At which biaxial strain in the (0001) plane does the volume per atom of Co5CuPt2 (P3m1) reach 12.49 Å³, within 0.01 Å³? This is answered by calculations with PET-OMat-S in UPET 0.3.1. We can perform runs at 0, +0.5, +1 and +1.5 %, but at no other settings.

We begin at +1.5 %, which yields 12.73 Å³. So far the result is too high. It is known that stretching a crystal usually gives it more volume. The search therefore continues with +0.5 %, and the calculation returns 12.57 Å³. A straight line through the last two runs reaches the target at about 0.00 %. The nearest available setting is 0 %, which gives 12.49 Å³. That is within the tolerance, and no further run is needed.